For AlP (zinc blende), the pressure is varied until the lattice parameter a comes to 5.381 Å within 0.006 Å, with each run calculated by optB86b-vdW in VASP 6.6.1. Runs are possible only at the following settings: 0, 1.5, 3 and 6 GPa.

The search begins at 0 GPa, which gives 5.489 Å. So far the result is too high. It is known that pressure usually shortens the lattice parameters. Following this, the search moves to 1.5 GPa and obtains 5.458 Å.

Next, 6 GPa is chosen as the setting nearest to 5.2 GPa, where a straight line through the last two runs meets the target. It gives 5.377 Å. Here the result falls within the tolerance around the target 5.381 Å, and the search ends.